For CsLaSn2O6 (P4/mmm), the strain along [001] under uniaxial stress that gives a minimum direct gap of 3.69 eV within 0.01 eV is determined with PBE0@PBE, using GPAW 26.7.0. The calculations were performed on structures relaxed in advance with r2SCAN. Only the settings -1.5, -1, -0.5 and 0 % are available for runs.

The first run, at 0 %, gives 3.64 eV. The first run was made at one end of the available settings, and its value was too low. Only settings on one side remain, so -0.5 % was run next. It gave 3.69 eV. With this, 3.69 eV is reached within the tolerance, and no further setting is tried.